The surface energy of films that contain vanadium and the selection of a candidate

In this section, 13 films that contain vanadium were searched for one with a surface energy of 0.603 J/m² to within 0.100 J/m². The runs were made one after another with PBEsol in Quantum ESPRESSO. The mean nearest-neighbour distance of each candidate was known from earlier calculations and is listed in the following table.

| candidate | crystal structure | film | mean nearest-neighbour distance (Å) |
|---|---|---|---|
| VF2(001) | rutile | 4.9 Å | 1.987 |
| V2MnFe(110) | P4/mmm | 8.0 Å | 2.367 |
| YVPb2O6(010) | Amm2 | 6.2 Å | 1.945 |
| ZrV2N3(10-10) | P-3m1 | 10.5 Å | 1.980 |
| VNiSi(110) | half-Heusler | 7.7 Å | 2.294 |
| YVO4(100) | I4_1/amd | 7.1 Å | 1.788 |
| VPt2(010) | Immm | 5.7 Å | 2.638 |
| ScVB2(010) | P2_1/m | 4.6 Å | 1.985 |
| VCo2NiSi2(010) | P2_1/m | 7.1 Å | 2.259 |
| VWMoSi6(100) | Fmm2 | 4.5 Å | 2.481 |
| V2Al5(100) | P4/mbm | 13.4 Å | 2.631 |
| V2Zn2O7(110) | C2/m | 5.0 Å | 1.765 |
| NbVN2(100) | Imm2 | 4.3 Å | 2.007 |

For films that contain vanadium, earlier work had found that the surface energy tended to be higher when the mean nearest-neighbour distance was larger. This served as a guide in choosing candidates. The first crystal calculated was V2Al5(100). Its surface energy came out at 2.147 J/m². As the value was above the target, VCo2NiSi2(010) was calculated next, having a smaller mean nearest-neighbour distance, 2.259 Å. It gave 2.731 J/m². The calculation for VCo2NiSi2(010) went against the rule of thumb and led away from the target. Evidently more than the mean nearest-neighbour distance mattered. The search went on. As the value was above the target, V2Zn2O7(110) was calculated next, having a smaller mean nearest-neighbour distance, 1.765 Å. It gave 0.428 J/m². A linear estimate from the last two results placed the target near a mean nearest-neighbour distance of 1.803 Å. The closest remaining candidate was YVO4(100), with 1.788 Å, which gave 0.559 J/m². This crystal was therefore the one sought, and the search ended after four runs.